### Screening of crystals that contain bismuth for a target maximum zone-centre phonon frequency without LO shift

From a set of 12 crystals that contain bismuth, a crystal with a maximum zone-centre phonon frequency without LO shift of 367.91 cm⁻¹, within 20.00 cm⁻¹, is to be found by successive MACE-MPA-0 calculations with MACE.

Earlier calculations provide the bulk modulus of every candidate, and these values are collected below.

```
candidate	structure	bulk modulus (GPa)
KLiBi2O6	R3	62.75
LaRu2BiO6	R3	134.98
LiTbBi	half-Heusler	35.36
Bi2Sb2Te3Se3	Pm	21.52
K2NbBiO6	R3	58.29
LaBiTeO2	I4mm	75.05
KHf2BiO6	P4/mmm	166.94
TiRu2BiO6	R3	185.70
Li2AgBi	Cmcm	29.43
CuAuSnBi	P3m1	68.96
SmCuBiO4	I4mm	98.64
AlAu2BiO4	P-3m1	112.90
```

The choice of candidates is guided by earlier results for crystals that contain bismuth, in which those with a higher bulk modulus mostly show a higher maximum zone-centre phonon frequency without LO shift.

For Bi2Sb2Te3Se3, chosen as the starting candidate, the maximum zone-centre phonon frequency without LO shift is found to be 165.64 cm⁻¹. As the result is too low, LaBiTeO2 is calculated next, its bulk modulus of 75.05 GPa being higher. It yields 376.53 cm⁻¹. This result is within the tolerance, so this crystal was identified as the one sought.